Finding the strain along [001] under uniaxial stress that gives SiGe3 (Pmn2_1) the wanted minimum direct gap

Goal: find the strain along [001] under uniaxial stress at which the minimum direct gap of SiGe3 (Pmn2_1) reaches 0.276 eV, within 0.010 eV. Calculations with r2SCAN in VASP answer this. Geometries come from an earlier relaxation with PBEsol. Runs are possible only at -0.75, 0, +0.75 and +1.5 %.

The first run, at −0.75 %, gives 0.415 eV. Result too high at the extreme setting used first. Only one side is left to try, starting with 0 %: 0.397 eV. Not far enough yet. The next run, further along at +0.75 %, gives 0.283 eV. Target reached within the tolerance after three runs, so no further runs are needed.